We look for the thickness of a film with (0001) faces that brings the work function of Mg (hcp) to 3.41 eV within 0.01 eV, calculating with LDA in SIESTA. We can perform runs at 7.7, 10.3, 12.8 and 15.4 Å, but at no other settings.

Starting at 12.8 Å, the result is 3.38 eV. A second run at 15.4 Å is needed, as the value is too low and one point alone cannot show which way to go. It yields 3.32 eV. This went the wrong way. A run on the opposite side, at 7.7 Å, gives 3.47 eV. The target lies between the results at 7.7 Å and 12.8 Å, so the next run is at 10.3 Å, between the two. It gives 3.41 eV. This meets the target of 3.41 eV: at 10.3 Å the value is 3.41 eV. The search took four runs.